# Setting the lattice parameter b of Bi3SbSe6 (single layer) through the share of Se replaced by S

The task is to find the share of Se replaced by S at which Bi3SbSe6 (single layer) has a lattice parameter b of 7.2459 Å, within 0.0060 Å. I use MACE-MPA-0 calculations in MACE for it. The available runs cover 0, 8.3, 41.7, 91.7 and 100 %, with nothing in between.

The first run, at 91.7 %, gives 7.0718 Å.

That is too low, and one run does not tell me which way to go, so I make a second run at 100 %. It gives 7.0492 Å.

A straight line through the last two runs reaches the target at about 27.8 %. The nearest setting available is 41.7 %, and it gives 7.1896 Å.

Going by a straight line through the last two points, the target lies at about 18.3 %. So I take 8.3 %, the nearest setting, which gives 7.2469 Å.

This lies within the tolerance, so I stop the search.